Step by step: reaching a chosen volume per atom in CrNi3 (R-3m) by changing the biaxial strain in the (0001) plane

Here we search for the biaxial strain in the (0001) plane that gives CrNi3 (R-3m) a volume per atom of 10.72 Å³, with a tolerance of 0.03 Å³, by running PET-OMat-S calculations in UPET. Runs are available at -3.6, -2.4, -1.2 and 0 % and at no other settings.

To begin, we try −2.4 %. The result is 10.54 Å³. The value so far is too low. We know that stretching a crystal usually gives it more volume, so the next setting to try is 0 %. It gives 10.91 Å³. From a linear estimate through the last two runs we get about −1.2 %, so we run at the nearest available setting, −1.2 %. It gives 10.72 Å³. That is within the tolerance, and no further runs are needed.

For reference, here are all the runs from this section, in the order they were carried out.

| strain (%) | volume per atom (Å³) |
|---|---|
| −2.4 | 10.54 |
| 0 | 10.91 |
| −1.2 | 10.72 |